It is to be determined which of 12 crystals that contain tantalum reaches a shear modulus of 68 GPa, with a tolerance of 3 GPa. The calculations are run one candidate at a time in SevenNet, with SevenNet-0. The volume per atom of each candidate, known from earlier calculations, is listed in the table below.

\begin{tabular}{lrr}
\hline
candidate & structure & volume per atom (Å³) \\
\hline
HfTa2Si6 & C222 & 15.1 \\
TaFe8W3 & P3m1 & 12.4 \\
Ta2V2Si4AsP3 & I4mm & 14.6 \\
TaNbC & R3m & 14.2 \\
TaNbW2 & P4/mmm & 17.1 \\
Ta3VC4 & Pm-3m & 10.8 \\
Ba3TiTa2O9 & P-3m1 & 13.9 \\
TaVN2 & Imm2 & 10.2 \\
Li2TaNbSe6 & R3 & 22.7 \\
HfTa4NbN6 & Cm & 11.0 \\
Ta3Nb3As2P4 & Imm2 & 16.8 \\
TaPd & R-3m & 16.7 \\
\hline
\end{tabular}

Among crystals that contain tantalum, a larger volume per atom has mostly been found together with a lower shear modulus in earlier results. The choice of the next candidate was guided by this. TaFe8W3 is calculated first, and its shear modulus comes out as 78 GPa. Since the value is too high, a larger volume per atom is looked for. Ba3TiTa2O9 (13.9 Å³) is chosen and gives 80 GPa. For Ba3TiTa2O9, the value moved away from the target, contrary to the rule of thumb. The volume per atom is therefore not the only factor, and the search goes on. Since the value is too high, a larger volume per atom is looked for. HfTa2Si6 (15.1 Å³) is chosen and gives 61 GPa. The linear estimate from the last two results is a volume per atom of about 14.7 Å³. The remaining candidate nearest to that is Ta2V2Si4AsP3, at 14.6 Å³, and it gave 39 GPa. With Ta2V2Si4AsP3, the result moved away from the target instead of toward it. The volume per atom is evidently not all that counts, and further candidates are tried. With the result below the target, TaNbC is calculated next, as its volume per atom of 14.2 Å³ is smaller. This yields 66 GPa. With this, the sought crystal is found, and no further candidates were calculated.